Task: find the strain along [1-100] under uniaxial stress at which Bi2Sb2Se3S3 (R3m) has a volume per atom of 25.997 Å³, within 0.006 Å³. The runs use PBE+D3(BJ) in VASP 6.6.1. We can run the calculation at 0, +0.5, +1 and +1.5 % only.

We begin at +1 % and get 25.956 Å³.

At this point the value is too low. The next setting follows from a known fact: stretching a crystal usually gives it more volume. So we take +1.5 %. This gives 25.999 Å³.

This is within the tolerance. The search ends.

Between the runs, the value would be exactly 25.997 Å³ at about +1.477 %.